**Searching among crystals that contain carbon for a target elastic constant C33**

To find which of 12 crystals that contain carbon reaches an elastic constant C33 of 306.8 GPa within 10.0 GPa, the candidates are calculated one by one with PET-OMat-S in UPET 0.3.1. Values of the formation energy, known from earlier calculations, are collected below for all candidates.

| candidate | structure | formation energy (eV/atom) |
|---|---|---|
| FeBC | P6_3mc | 0.070 |
| Si5SnPbC5 | P3 | 0.356 |
| NbAlC2 | R-3m | -0.036 |
| Hf4Sb4C | I4/mmm | 0.099 |
| Zr3CN2 | I4/mmm | -1.554 |
| Hf4CN2 | I4/mmm | -1.366 |
| V3Al2WC2 | P3m1 | -0.439 |
| Zr4CN3 | I4/mmm | -1.627 |
| Y2MgC2 | P-6m2 | 0.162 |
| Ge2PbC3 | P3m1 | 0.859 |
| ZrSi5SnC5 | P3 | 0.309 |
| Hf2TaC3 | P-3m1 | -0.924 |

Within crystals that contain carbon, earlier results show that the elastic constant C33 is mostly lower where the formation energy is higher. This tendency guides the selection. Starting with ZrSi5SnC5, the calculation gives 391.3 GPa. The result is too high, so the next candidate should have a higher formation energy: Ge2PbC3, at 0.859 eV/atom, which gives 308.2 GPa. This crystal is therefore the one that was sought.